For SiGeSn2O8 (Pm), the minimum direct gap is to be brought to 1.654 eV within 0.020 eV by choosing the biaxial strain in the (001) plane. Runs use revTPSS in VASP. Before these calculations, each structure was relaxed using PBEsol. Runs are possible only at -1.5, -0.75, 0, +0.75 and +1.5 %.

The first run, at +0.75 %, gives 1.606 eV. That is too low, and one run does not show which way to go. A second run at +1.5 % gives 1.528 eV.

A straight line through the last two runs reaches the target at about +0.29 %. The nearest available setting, 0 %, gives 1.689 eV. No setting meets the tolerance. The target of 1.654 eV lies between the results for 0 % and +0.75 %, which are neighbouring settings, but neither is close enough. The nearer is 0 %, at 1.689 eV. A straight line between the two results reaches 1.654 eV at about +0.32 %.

Each run is listed below in the order it was done.

<table>
<tr><th>strain (%)</th><th>minimum direct gap (eV)</th></tr>
<tr><td>0.75</td><td>1.606</td></tr>
<tr><td>1.5</td><td>1.528</td></tr>
<tr><td>0</td><td>1.689</td></tr>
</table>